At what share of Ge replaced by Si does the volume per atom of GeC (rock salt) come to 10.2 Å³? A result within 0.1 Å³ is accepted, and each run is made with r2SCAN+rVV10 in VASP 6.6.1. Only a limited set of settings is available for the calculations, namely 0, 25, 50, 75 and 100 %.

The search is begun at 25 %, where 9.8 Å³ is found. A value below the target is obtained, and a second point is needed to see the trend. At 50 %, the result is 9.3 Å³.

A straight-line estimate from the last two runs gives approximately 5 %. The nearest possible setting, 0 %, is taken, and a value of 10.2 Å³ results. This value is accepted, as it lies within the tolerance of the target.